Target: an effective electron mass of 0.09 mₑ, with a tolerance of 0.01 mₑ. Candidates: 12 crystals that contain aluminium. Each is calculated in turn with TPSS in VASP. For each candidate, the minimum direct gap from earlier calculations is listed here.

| candidate | structure | minimum direct gap (eV) |
|---|---|---|
| AlN | wurtzite | 4.146 |
| Al3P2N | Imm2 | 0.428 |
| AlBN2 | R3m | 3.982 |
| MgAlSe2I | P2/m | 1.545 |
| Al2Ga3InAs6 | P3m1 | 0.342 |
| Sc2AlInN4 | R3m | 1.665 |
| AlGaIn2O6 | P-6m2 | 2.145 |
| AlBN2 | Pca2_1 | 4.585 |
| Sc2AlGaN4 | R3m | 1.493 |
| AlGaIn2N4 | Pm | 0.497 |
| AlBP2 | R3m | 1.631 |
| Al2SbAs | P-4m2 | 0.815 |

We choose candidates with one rule in mind: in earlier results for crystals that contain aluminium, those with a larger minimum direct gap mostly had a larger effective electron mass.

The first candidate is AlBN2 (Pca2_1), with an effective electron mass of 0.68 mₑ. The value is above the target. A smaller minimum direct gap is therefore sought, and Al2Ga3InAs6 (0.342 eV) is calculated next, giving 0.05 mₑ. The linear estimate from the last two results points to a minimum direct gap near 0.611 eV. The nearest remaining crystal is AlGaIn2N4 (0.497 eV), which gives 0.08 mₑ. The value is within the tolerance, so the search ends with this crystal after three runs.